## Adjusting biaxial strain in the (100) plane to reach a target maximum zone-centre phonon frequency without LO shift in TiCu (P4/nmm)

Target for this series: a maximum zone-centre phonon frequency without LO shift of 309.8 cm⁻¹ for TiCu (P4/nmm), within 1.0 cm⁻¹, by adjusting the biaxial strain in the (100) plane. Calculations are done with HSE06 in the unnamed code. It should be recorded that runs were possible at -2.4, -1.2, 0, +1.2 and +2.4 % and at no other settings.

Starting at 0 %, the calculation yielded 320.5 cm⁻¹. The value exceeds the target, and one run alone does not indicate the direction. A second run at +1.2 % gave 314.9 cm⁻¹. According to a linear estimate based on the last two runs, the target lies at about +2.3 %. The nearest possible setting is +2.4 %, and it gave 309.2 cm⁻¹. This result falls within the accepted tolerance around the target of 309.8 cm⁻¹. No further setting was tested.

A complete record of the runs, arranged in the order in which they were performed, is given below.

```json
[
  {"strain (%)": 0, "max. phonon at Γ, no LO shift (cm⁻¹)": 320.5},
  {"strain (%)": 1.2, "max. phonon at Γ, no LO shift (cm⁻¹)": 314.9},
  {"strain (%)": 2.4, "max. phonon at Γ, no LO shift (cm⁻¹)": 309.2}
]
```